The elastic constant C33 of crystals of space group R3 that contain oxygen and the search for a wanted value

This section searches 11 crystals of space group R3 that contain oxygen for one with an elastic constant C33 of 282 GPa, to within 6 GPa. Candidates are calculated one at a time with rigid-ion Morse in LAMMPS 22 Jul 2025. Earlier calculations provide the volume per atom of each candidate, and the table below summarises them.

\begin{tabular}{lr}
\hline
candidate & volume per atom (Å³) \\
\hline
MnZnSn2O6 & 11.67 \\
ZrTiCoNiO6 & 11.15 \\
Mg2ZrTiO6 & 11.24 \\
CrFe3O6 & 9.59 \\
MgZnSn2O6 & 11.34 \\
CaSc2ZrO6 & 12.63 \\
TiCoNiSnO6 & 10.92 \\
MgTi2NiO6 & 10.48 \\
MgZnSi2O6 & 9.16 \\
TiCo2SnO6 & 11.04 \\
ZrTiMn2O6 & 11.74 \\
\hline
\end{tabular}

Earlier results for crystals of space group R3 that contain oxygen indicate that a larger volume per atom mostly goes together with a lower elastic constant C33. The choice of candidates was based on this.

1. As a starting point, ZrTiMn2O6 is calculated, giving an elastic constant C33 of 192 GPa.
2. As this is below the target, the next candidate is MgTi2NiO6, whose volume per atom of 10.48 Å³ is smaller. Its calculation yields 278 GPa.

With this result the search is complete: this crystal is the one that was looked for, and it took two runs to find it.